Target: a mean nearest-neighbour distance of 2.4930 Å for Ga4TeSe3 (P3m1), within 0.0005 Å. Variable: biaxial strain in the (0001) plane. Method: PBE+D3(BJ) in VASP 6.6.1. Runs are available only at -0.5, 0, +0.5 and +1 %.

The search begins at 0 %, with a result of 2.4867 Å. The result so far is too low, and stretching a crystal usually moves its atoms apart. This points to +0.5 %, which gives 2.4894 Å. A straight line through the last two runs reaches the target at about +1.17 %. The nearest available setting, +1 %, gives 2.4927 Å. This is within tolerance. The search ends.